Which of 9 crystals that contain silicon has a minimum direct gap of 7.2 eV, within 0.1 eV? We calculate the minimum direct gap for one candidate at a time, with r2SCAN in VASP 6.6.1. The crystal structures come from an earlier relaxation with PBEsol. For all candidates the mean atomic mass is known in advance. Here it is:

| candidate | structure | mean atomic mass (u) |
|---|---|---|
| Y2Si3N4O3 | P-42_1m | 30.5 |
| ZnSiBi2O6 | R3 | 60.7 |
| ScNbSi2O8 | I-4m2 | 26.8 |
| Si4SnC5 | P3m1 | 29.1 |
| HfZn2SiO6 | R3 | 43.3 |
| Si2CO6 | C2 | 18.2 |
| ZrSiO4 | P-4m2 | 30.6 |
| SiGe2 | P-3m1 | 57.8 |
| Si5GeN8 | F-43m | 23.2 |

We draw on earlier results for crystals that contain silicon. In these, a higher mean atomic mass mostly means a smaller minimum direct gap. That steers the choice. Candidate one is HfZn2SiO6. The calculation gives 4.4 eV. The value falls short. We choose Si2CO6, whose mean atomic mass of 18.2 u is lower. The calculation yields 7.2 eV. This is the crystal we are looking for, so the search ends.